Using PBEsol in VASP, I search for the biaxial strain in the (001) plane that gives LiZnPS4 (I-4) a density of 2.657 g/cm³, with a tolerance of 0.006 g/cm³. Only the following settings can be used for a run: -4.5, -3, -1.5 and 0 %.

The run at 0 % comes first and gives 2.640 g/cm³. At this point the result was too low. It is known that stretching a crystal usually lowers its density, so the next run used -3 % and gave 2.702 g/cm³. A linear estimate from the last two runs puts the target near -0.8 %, so I run at -1.5 %, the closest setting available. It gives 2.670 g/cm³. Neither -1.5 % nor 0 % is close enough, although the target of 2.657 g/cm³ lies between their results and no setting sits between them. The better of the two is -1.5 % at 2.670 g/cm³. Drawing a straight line between the two results, I estimate about -0.9 %.